This search looked for the biaxial strain in the (110) plane that gave SiGe2 (I-4m2) a mean nearest-neighbour distance of 2.455 Å, within 0.002 Å. The mean nearest-neighbour distance was calculated with rev-vdW-DF2, using CP2K 2026.2. Runs were possible only at the settings -2, -1, 0, +1 and +2 %, so the calculations were limited to these values.

The search began at 0 %, with a result of 2.443 Å.

At this point the value was too low. From physics, stretching a crystal usually moves its atoms apart. Following this, +1 % was run next and gave 2.454 Å.

This result was close enough to the target of 2.455 Å, and the search was stopped after two runs.